I was looking for one among 12 crystals that contain calcium with a band gap of 1.66 eV, to within 0.20 eV. Each candidate was calculated in turn in GPAW using SCAN. The structures were not relaxed in these runs, as that had already been done with PBEsol.

Here is the mean atomic mass for each candidate, which was known beforehand.

| candidate | structure | mean atomic mass (u) |
|---|---|---|
| BaCaF4 | R-3m | 42.23 |
| Ca2PI | R-3m | 59.51 |
| Ca2HN | R-3m | 23.79 |
| CaZr2PbO6 | Amm2 | 52.57 |
| CaCd2P2 | P-3m1 | 65.37 |
| Na2CaOF2 | P4/mmm | 23.34 |
| CaCu2Ge2 | I4/mmm | 62.49 |
| Ca2AsH | P4/mmm | 39.02 |
| CaMgC2O6 | R-3 | 18.44 |
| CaZrAl2O6 | P4/mmm | 28.13 |
| SrCaTi2O6 | Amm2 | 31.94 |
| SrCaC2O6 | R-3 | 24.77 |

Earlier results for crystals that contain calcium showed that those with a higher mean atomic mass mostly had a smaller band gap, so I used that to guide the choice.

The first candidate was CaCu2Ge2, and its band gap came out as 0.00 eV.

The result was below the target, so the next candidate needed a lower mean atomic mass. I chose CaZr2PbO6 (52.57 u), which gave 3.60 eV.

Joining the last two results with a straight line gave about 57.92 u for the mean atomic mass needed. I picked Ca2PI (59.51 u), the nearest one left, and got 1.90 eV.

After three runs, I stopped the search with nothing found. The target was 1.66 eV. The results and the search rule put the wanted mean atomic mass between 59.51 u and 62.49 u, and no candidate left untried had a mean atomic mass there. The nearest we got was Ca2PI, with 1.90 eV.